# Finding the pressure at which Ga2In3As3P2 (R3m) reaches a given density

Using r2SCAN in VASP 6.6.1, we search for the pressure at which the density of Ga2In3As3P2 (R3m) lies within 0.010 g/cm³ of 5.173 g/cm³. The setting cannot be varied freely here, because results can be obtained at 0, 1, 2 and 3 GPa and at no other values.

Our first run is made at 3 GPa, and it gives 5.316 g/cm³.

At this stage the value is too high. It is known that pressure raises the density, and so the setting 1 GPa should bring the value closer to the target. The run gives 5.176 g/cm³.

The result is within the tolerance of the target, so we stop here, having made two runs.